Using PBE in the unnamed code, we search 15 films that contain vanadium for one with a density of states near the Fermi level of 0.40 states/eV per atom, allowing a deviation of 0.03 states/eV per atom. Candidates are calculated one at a time. Earlier calculations give the mean nearest-neighbour distance for every candidate, as shown in the following table.

| candidate | crystal structure | film | mean nearest-neighbour distance (Å) |
|---|---|---|---|
| Zr2Ti2VN5(010) | Immm | 4.4 Å | 2.1093 |
| TiV3O8(001) | Immm | 9.8 Å | 1.8692 |
| TiVCo2Si2(100) | Pmn2_1 | 7.2 Å | 2.3097 |
| VPt3(111) | Cu3Au type | 11.3 Å | 2.6724 |
| Nb2VSn(010) | Ama2 | 7.3 Å | 2.5723 |
| ZrTi3VN5(110) | I4mm | 4.3 Å | 2.0654 |
| VMo3Si2Ge2(100) | – | 10 Å, V at the surface | 2.5042 |
| VSn2(010) | Fddd | 7.1 Å | 2.6898 |
| HfNb2VC4(11-20) | R3m | 4.7 Å | 2.1212 |
| VSiC2(11-20) | P3m1 | 4.7 Å | 1.8524 |
| VCrPt4(100) | C2/m | 8.4 Å | 2.6448 |
| Nb2V2CN3(010) | Cm | 6.1 Å | 1.9726 |
| Sc2VN3(10-10) | – | 8 Å, Sc at the surface | 2.0429 |
| VFeB2(010) | Amm2 | 7.5 Å | 1.9464 |
| TiVSi2Ge2(110) | F222 | 8.4 Å | 2.5071 |

We can narrow the search with a trend seen in earlier results for films that contain vanadium: those with a larger mean nearest-neighbour distance mostly also have a higher density of states near the Fermi level. First, we calculate Sc2VN3(10-10). The result is 0.46 states/eV per atom. Since the result is above the target, we look for a smaller mean nearest-neighbour distance. Nb2V2CN3(010), at 1.9726 Å, gives 0.57 states/eV per atom. With Nb2V2CN3(010), the value moved away from the target. The rule of thumb does not hold here, which means the mean nearest-neighbour distance is not all that counts. We continue. Since the result is above the target, we look for a smaller mean nearest-neighbour distance. VSiC2(11-20), at 1.8524 Å, gives 0.40 states/eV per atom. The search ends here, as this crystal matches what we were looking for.